At which biaxial strain in the (110) plane does the in-plane stress of BaFe2AsP (I4mm) reach -3.375 GPa, within 0.600 GPa? Calculations with PBEsol in SIESTA answer this. Values are available at -3, -1.5, +1.5 and +3 %. Other settings have no entries.

At +1.5 %, the first run gives 2.663 GPa. The current value is too high. The next setting is -3 %, because more stretching needs more tensile stress. The result is -6.797 GPa. By a straight line through the last two points, the target lies at about -1.4 %. Nearest setting: -1.5 %. Result: -3.196 GPa. This is close enough to -3.375 GPa. The search is complete.